We look for a crystal with a Fermi velocity of 3.374 ×10⁵ m/s, within 0.400 ×10⁵ m/s, among 12 crystals that contain sodium. Candidates are calculated one at a time with PBE, using FLEUR. Before these calculations, the structures were relaxed with PBEsol.

The known mean atomic mass of all candidates is listed below.

```
candidate,structure,mean atomic mass (u)
NaNiO2,R-3m,28
NaPb,P4/mmm,115
NaTiO2,R-3m,26
NaCd,Pmmn,68
NaInPtPb,F-43m,135
NaHg2,P6/mmm,141
NaS,rock salt,28
NaPd,Fd-3m,65
NaIn,Pmmn,69
NaSb,P4/mmm,72
NaIn,Fd-3m,69
NaVS2,R-3m,35
```

In earlier results for crystals that contain sodium, the mean atomic mass and the Fermi velocity mostly rise together, so that a higher mean atomic mass tends to mean a higher Fermi velocity. The candidates are picked with this in mind.

1. Starting with NaHg2, the calculated Fermi velocity is 9.470 ×10⁵ m/s.
2. That is too high. A candidate with a lower mean atomic mass is needed, so NaSb (72 u) comes next and gives 11.783 ×10⁵ m/s.
3. With NaSb, the value moved away from the target despite the rule of thumb, so the mean atomic mass is not the whole story. The search carries on from here. Since the value is too high, the next choice is NaTiO2, with a lower mean atomic mass of 26 u. The result is 3.213 ×10⁵ m/s.

With this result, the search for a crystal near 3.374 ×10⁵ m/s is complete.